# Finding the biaxial strain in the (010) plane that gives AlGaIn2N4 (Pm) a set mean nearest-neighbour distance

Unnamed-code calculations with PBE guide the search. The target is a mean nearest-neighbour distance of 1.9913 Å for AlGaIn2N4 (Pm), within 0.0010 Å. We vary the biaxial strain in the (010) plane. The runs exist for 0, +1, +2 and +3 %, and for no other settings.

We start at +3 %. The result is 2.0191 Å. Here stretching a crystal usually moves its atoms apart. Our result is too high, so +1 % is the sensible next step. It yields 1.9997 Å. We draw a straight line through the last two results. It hits the target near +0.1 %. We run at 0 %, the closest setting, and get 1.9907 Å. This meets the target of 1.9913 Å. The search ends.